### Finding the biaxial strain in the (100) plane that gives MgZn4O5 (Cm) its target strain normal to the plane

We want the biaxial strain in the (100) plane at which the strain normal to the plane of MgZn4O5 (Cm) comes to 2.53 %, give or take 0.20 %, and we are finding it with rigid-ion Morse in LAMMPS. For now, the set of settings we can run is limited to -2, -1, +1 and +2 %.

The first run, at −1 %, gives 1.22 %. Our current value is too low, and a crystal that is stretched in a plane usually gets thinner across it. That tells us which side to search, so the next setting was −2 %, giving 2.44 %. With that inside the tolerance, we can stop. The search used two runs altogether.